### Finding the share of Zn replaced by Mg that gives Zn5HgSe2S4 (Cm) a chosen effective electron mass

For Zn5HgSe2S4 (Cm), the effective electron mass should reach 0.138 mₑ, within 0.004 mₑ. The share of Zn replaced by Mg needed is found with PBE in the unnamed plane-wave code. The choice is limited to 20, 60, 80 and 100 %, since runs are possible only there.

The first run, at 80 %, gives 0.206 mₑ.
A second run is needed to find the direction, as the value is too high. At 20 % it gives 0.136 mₑ.
The search therefore ends, since the result is within the tolerance.